Target for this search: a minimum direct gap of 1.65 eV, within 0.10 eV, among 10 sheets that contain gallium. Candidates are calculated in turn with PBE+D3(BJ) in VASP.

Earlier calculations already provide mean nearest-neighbour distance for all candidates, summarised in this table.

| candidate | form | mean nearest-neighbour distance (Å) |
|---|---|---|
| LiGaCl4 | 2 layers | 2.3823 |
| GaInS2 | parallel, S over a hollow | 2.4422 |
| GaInSeS | parallel, S over Se | 2.5070 |
| Ga4N3Cl3 | 2 layers | 1.9690 |
| GaSBr | single layer | 2.4619 |
| Ga2Sb4Te3Se6 | single layer | 2.6697 |
| AlGaCl6 | single layer | 2.3409 |
| Ta2GaBiSe8 | single layer | 2.5412 |
| AlGaIn2Se6 | 2 layers | 2.4971 |
| GaInTeSe | 4 layers | 2.6427 |

For sheets that contain gallium, earlier results indicate that minimum direct gap mostly falls where mean nearest-neighbour distance is larger. The search uses this to pick candidates.

Starting with GaInTeSe, the calculation gives 0.31 eV.

Since the result is too low, LiGaCl4 is chosen next for its smaller mean nearest-neighbour distance of 2.3823 Å, and it gives 3.28 eV.

Next, Ta2GaBiSe8 is chosen, since its mean nearest-neighbour distance of 2.5412 Å lies nearest to the 2.5252 Å given by a straight line through the last two results. It gives 0.51 eV.

Joining the last two results by a straight line gives a mean nearest-neighbour distance of about 2.4758 Å. GaSBr, with 2.4619 Å, is nearest among those left and yields 1.57 eV.

Here the result is within the tolerance around the target 1.65 eV, so this is the crystal sought.